At what share of Pb replaced by Na does the lattice parameter a of PbSe (rock salt) come to 6.1069 Å, within 0.0030 Å? Calculations with r2SCAN+rVV10 in the unnamed code provide the answer. I could run the calculations only at the following settings: 0, 3.7, 6.25 and 12.5 %.

A first run at 0 % resulted in 6.1402 Å. At the extreme setting used first, the result came out too high. This left settings on one side only, and the following run, at 3.7 %, gave 6.1175 Å. A linear estimate from the last two results puts the target near 5.4 %. I used the closest available setting, 6.25 %, which gave 6.1090 Å. The result meets the target of 6.1069 Å within the tolerance, which ended the search after three runs.